The goal is the biaxial strain in the (001) plane that brings the mean nearest-neighbour distance of NbRuPb2O6 (P4/mmm) to 2.127 Å, with a tolerance of 0.001 Å. The runs use PBE in VASP. Only the settings -2.25, -1.5, -0.75 and 0 % are available for runs.

The first run, at 0 %, gives 2.146 Å. The value so far is too high. Since stretching a crystal usually moves its atoms apart, the search moves to -0.75 %, which gives 2.141 Å. A straight line through the two latest results meets the target near -2.85 %, so the next run uses -2.25 % and returns 2.127 Å. That is within the tolerance, which ends the search after three runs.